## Finding the biaxial strain in the (0001) plane that gives Al3GaO6 (R-3) a chosen static permittivity

We ask at which biaxial strain in the (0001) plane the static permittivity of Al3GaO6 (R-3) reaches 10.6, within 0.1, and answer with PBEsol calculations in VASP 6.6.1. We restrict the search to -2, -1, 0, +1 and +2 %, since these are the only settings at which a run is possible.

We start with 0 % and obtain 10.0. Too low. With only one run we lack a direction, so we calculate at -1 % and find 9.7. The last two runs, joined by a straight line, put the target at about +2.0 %. We take +2 % as the nearest setting and find 10.9. A straight line through the last two runs reaches the target at about +1.2 %. The nearest available setting is +1 %, which gives 10.4. No available setting meets the tolerance. The target of 10.6 falls between +1 % and +2 %, of which +1 % comes closer with 10.4. Interpolating linearly between them, we expect the target at roughly +1.4 %.